### A search for ionisation energy among sheets that contain bromine

The aim is to find, among 12 sheets that contain bromine, one with an ionisation energy of 4.2 eV, give or take 0.1 eV. Candidates are calculated one by one with PBE+D3(BJ) in GPAW 26.7.0. From previous calculations, the mean nearest-neighbour distance of every candidate is known. The table lists them.

```
candidate                            form  mean nearest-neighbour distance (Å)
Bi4BrCl3O4                   single layer                               2.5802
SbBr3                            4 layers                               2.8247
CdBr2                        single layer                               2.7973
SbBrO                        single layer                               2.5475
CaCdBr4                      single layer                               2.8250
NbSe2Br2                     single layer                               2.5442
NiBr2       parallel, Br over a deeper Br                               2.5323
ZnGeBr6                          2 layers                               2.5254
MgGeBr6                      single layer                               2.5355
Zn2AsBr                      single layer                               2.4460
MgCdBr2Cl2                   single layer                               2.6005
NbAlBr2N2                        2 layers                               2.1889
```

For sheets that contain bromine, earlier data suggest the mean nearest-neighbour distance and the ionisation energy mostly rise together: a larger mean nearest-neighbour distance usually means a higher ionisation energy. This steers the search.

The search opens with NbSe2Br2, and the result is 5.2 eV. Above target. Next is Zn2AsBr, chosen for its smaller mean nearest-neighbour distance (2.4460 Å), and it gives 4.2 eV. This is the crystal we were looking for, found after two runs.